A density of 3.95 g/cm³, within 0.30 g/cm³, is the target for a search among 10 crystals of three elements. The calculations use r2SCAN in VASP, one candidate after another. Known values of the mean atomic mass for all candidates:

| candidate | structure | mean atomic mass (u) |
|---|---|---|
| ZnPtO2 | R-3m | 73.1 |
| Cu5PdSn2 | Pmm2 | 82.7 |
| AlIn2As3 | I-4m2 | 80.2 |
| InAuO | Cmme | 109.3 |
| Sr2SeS | R-3m | 71.6 |
| CaTl2Sn | P4/mmm | 141.9 |
| ZnBeS2 | I-42d | 34.6 |
| CaTe4S | Cmcm | 97.1 |
| Be4TeS7 | F-43m | 32.3 |
| NaNO2 | Imm2 | 17.2 |

Among crystals of three elements, a higher mean atomic mass has mostly gone with a higher density in earlier results, and the search uses this as a guide.

First comes ZnPtO2. Its density is 10.63 g/cm³. This is too high, so the next candidate has a lower mean atomic mass: NaNO2, at 17.2 u. It gives 2.24 g/cm³. A straight line through the two latest results gives about 28.6 u for the mean atomic mass. The nearest candidate left, Be4TeS7 at 32.3 u, gives 2.71 g/cm³. A straight line through the last two results puts the target at a mean atomic mass of about 72.1 u. Of the crystals left, Sr2SeS comes nearest (71.6 u) and gives 4.06 g/cm³. Its result meets the target of 3.95 g/cm³ within the tolerance, and the search among the crystals ends.